## Matching a wanted electron affinity across films that contain oxygen

Which of 10 films that contain oxygen has an electron affinity of 1.106 eV, within 0.200 eV? The electron affinity is calculated with r2SCAN+D3(BJ) in VASP 6.6.1, one candidate at a time. The geometries are those obtained by relaxing each crystal with r2SCAN.

Previous calculations supply the band gap for all candidates. They are collected in the following table.

| candidate | crystal structure | film | band gap (eV) |
|---|---|---|---|
| In2O3(100) | C2/m | 5.8 Å | 1.2 |
| Cu2SiO4(101) | I-42m | 3.9 Å | 0.3 |
| BaSrO2(11-20) | P-6m2 | 9.1 Å | 1.3 |
| SiO2(0001) | P3_221 | 7.3 Å | 4.3 |
| CaSO4(001) | Cmcm | 7.0 Å | 6.3 |
| SiGeO4(001) | P-42_1m | 11.2 Å | 1.7 |
| NaHO(010) | P2_1/m | 5.1 Å | 3.1 |
| GeO2(001) | P4_12_12 | 5.4 Å | 2.8 |
| Li2SiO3(110) | Cmc2_1 | 9.3 Å | 4.9 |
| CdO(001) | rock salt | 7.1 Å | 0.3 |

Guide for the search: in earlier results for films that contain oxygen, a larger band gap mostly came with a smaller electron affinity. Starting with SiGeO4(001), the electron affinity comes out as 5.029 eV. Above the target: the next choice is Li2SiO3(110), with a larger band gap of 4.9 eV, giving 1.037 eV. This is the crystal sought. It was found after two runs.